Using PET-OMAD-S in UPET, we calculate the bulk modulus of 12 crystals that contain antimony one by one until one reaches 51.00 GPa within 2.00 GPa. Known volume per atom of the candidates, from earlier calculations:

| candidate | structure | volume per atom (Å³) |
|---|---|---|
| LiZnSb | half-Heusler | 20.8 |
| Cs2CuSbBr6 | P4/mmm | 32.3 |
| Al2GaIn2Sb5 | Cm | 31.0 |
| Sc4Sb2AsP | P2/m | 21.5 |
| Ca2SnSb | Amm2 | 28.8 |
| Cu2Sb | P4/nmm | 15.8 |
| RbSb2 | cubic Laves | 31.7 |
| BaScAg2Sb4 | P4mm | 25.4 |
| KLi2Sb | Heusler | 22.5 |
| InBSbP | R3m | 21.4 |
| In3SbAs2 | P3m1 | 30.3 |
| CaMg2SbAs | P-3m1 | 25.3 |

For crystals that contain antimony, earlier results link a larger volume per atom mostly to a lower bulk modulus. The next candidate is chosen accordingly.

The first calculation, for CaMg2SbAs, gives 44.41 GPa. Since the value is too low, we pick KLi2Sb, whose volume per atom is smaller at 22.5 Å³. The result is 25.76 GPa. The result for KLi2Sb runs against the rule of thumb, showing that volume per atom is not the only factor. We continue. Since the value is too low, we pick Cu2Sb, whose volume per atom is smaller at 15.8 Å³. The result is 98.27 GPa. Linear estimate from the last two results: volume per atom about 20.2 Å³. Nearest remaining: LiZnSb, with 20.8 Å³, giving 51.80 GPa. The target of 51.00 GPa is met, and the search ends with this crystal.